Out of 8 films that contain arsenic, which one has an electron affinity of 4.8 eV, within 0.1 eV? We calculate electron affinity one candidate at a time with optB86b-vdW in VASP. All structures had already been relaxed with PBE before these calculations.

The table below collects the band gap of the candidates, as found in earlier calculations.

```
candidate              crystal structure                     film  band gap (eV)
ZnSiAsP(11-20)                         –   8 Å, As at the surface            0.2
ScAlAs2(11-20)                      R-3m                    7.6 Å            0.2
ZnGeAsP(11-20)                       R3m                    8.0 Å            0.3
ZnGeAs2(110)                       I-42d                    4.1 Å            1.0
Ga2SbAs(11-20)                      P3m1                    8.4 Å            1.0
GaIn2As3(11-20)                        –  11 Å, As at the surface            0.6
Ga5In10Sb4As11(11-20)                  –  11 Å, Sb at the surface            0.5
Al2InAs3(11-20)                     P3m1                    8.3 Å            1.2
```

Earlier results for films that contain arsenic show that those with a larger band gap mostly have a smaller electron affinity. We can use that to guide the choice.

We start with GaIn2As3(11-20), and its electron affinity comes out at 4.4 eV.

This is too low. A crystal with a smaller band gap is next. This is ZnSiAsP(11-20), with a band gap of 0.2 eV. It gives 5.0 eV.

A straight line through the last two results puts the target at a band gap of about 0.3 eV. The closest remaining candidate is ZnGeAsP(11-20), at 0.3 eV, and it gives 4.8 eV.

That matches the target of 4.8 eV within the tolerance, so this crystal is the one we wanted.